Objective: a band gap of 0.77 eV ± 0.09 eV among 14 crystals that contain selenium. Method: rSCAN in VASP, one candidate per run. Structures used here come from an earlier relaxation with PBEsol.

Values of mean atomic mass, available for all candidates, are given in the following table.

| candidate | mean atomic mass (u) |
|---|---|
| WMoSe6 (P4mm) | 94.2 |
| TiNbSe4 (Cmmm) | 76.1 |
| NbPt2Te2Se4 (C2/m) | 117.1 |
| ZrSiSe4 (P-4m2) | 72.5 |
| CdPb2TeSe2 (Imm2) | 135.4 |
| MgZn2CdSe4 (Pm) | 72.9 |
| Sr4GeTe4Se (R3m) | 101.2 |
| RbGaTeSe (Fmmm) | 90.4 |
| CdSeO3 (Pnma) | 47.9 |
| Pt4Te3SeS4 (R3m) | 114.2 |
| Mg2Zn2CdSe5 (R3m) | 68.7 |
| MgZn4Se2S3 (R3m) | 54.0 |
| Cd5HgTe5Se (Cm) | 123.3 |
| Rb3Ga4TlTe4Se4 (C222) | 97.9 |

In earlier results for crystals that contain selenium, mean atomic masses and band gaps mostly moved in opposite directions: a higher mean atomic mass, a smaller band gap. This trend guides the selection here.

Starting with Rb3Ga4TlTe4Se4, the calculated band gap is 1.59 eV. Since the result is above target, NbPt2Te2Se4 is chosen for its higher mean atomic mass of 117.1 u. It gives 0.00 eV. Linear estimate from the last two points: mean atomic mass about 107.8 u. The closest remaining candidate is Pt4Te3SeS4, at 114.2 u, which yields 0.74 eV. That matches the target of 0.77 eV, so this crystal is the one sought. The search is complete after three runs.